# Which of the point defects in crystals that contain tin has the wanted change in volume per atom

This entry records a search among 10 point defects in crystals that contain tin for a change in volume per atom of -3.90 %, within 0.20 %. I run PBE+D3(BJ) in VASP for one candidate at a time. Earlier calculations give the following distance to the site's neighbours for the candidates:

| candidate | crystal structure | defect | mean distance to neighbours (Å) |
|---|---|---|---|
| TiSn3Se4S4 | P3m1 | Al-doped, cell of 36 atoms | 2.5601 |
| PtSn2Se6 | P-3m1 | Hf-doped, cell of 36 atoms | 2.6762 |
| NbSn2S6 | P-3m1 | 12.5% In | 2.5842 |
| ZrSnSe4 | P2/m | I-doped, cell of 24 atoms | 3.0384 |
| SnPbI4 | R-3m | Al-doped, cell of 24 atoms | 2.9689 |
| Sn3SeS5 | P3m1 | Te-doped, cell of 36 atoms | 2.8654 |
| GeSn3Se8 | P-3m1 | Ga-doped, cell of 36 atoms | 2.6187 |
| PtSnSe4 | P-3m1 | Al-doped, cell of 24 atoms | 2.5906 |
| SnS2 | CdI2 type | Ga-doped, cell of 27 atoms | 2.5015 |
| SnPbO2 | P4/nmm | 6.25% N, +1.6% biaxial strain in the (001) plane | 2.2956 |

In earlier results for point defects in crystals that contain tin, the distance to the site's neighbours and the change in volume per atom mostly rise together, with a larger distance to the site's neighbours usually meaning a larger change in volume per atom. This guides my choice.

Starting with Al-doped PtSnSe4, I obtain a change in volume per atom of -3.15 %. That is too high, so I take a crystal with a smaller distance to the site's neighbours: Al-doped TiSn3Se4S4, with 2.5601 Å. It gives -2.37 %. Al-doped TiSn3Se4S4 did not behave as the rule of thumb predicts and moved the value away from the target. I conclude that the distance to the site's neighbours is not everything and continue. To bring the value down I go to a smaller distance to the site's neighbours: Ga-doped SnS2 at 2.5015 Å gives -3.83 %. This crystal meets the target within the tolerance, and I stopped after three runs.